Exercise: tuning the density of CrWSi2Ge2 (Amm2) through the biaxial strain in the (100) plane

Problem: at which biaxial strain in the (100) plane does the density of CrWSi2Ge2 (Amm2) reach 9.25 g/cm³, within 0.03 g/cm³? We answer this with calculations using r2SCAN in the unnamed plane-wave code. Only the settings -2, -1, 0, +1 and +2 % are available for the calculations.

Start with a run at 0 %. This gives 8.94 g/cm³. We have a value that is too low. It is known that stretching a crystal usually lowers its density. That points the search toward -1 %. With -1 % we obtain 9.09 g/cm³. The linear estimate is -2.1 %. Of the available settings, -2 % is nearest. It yields 9.25 g/cm³. The value matches the target within the tolerance. The search is complete after three runs.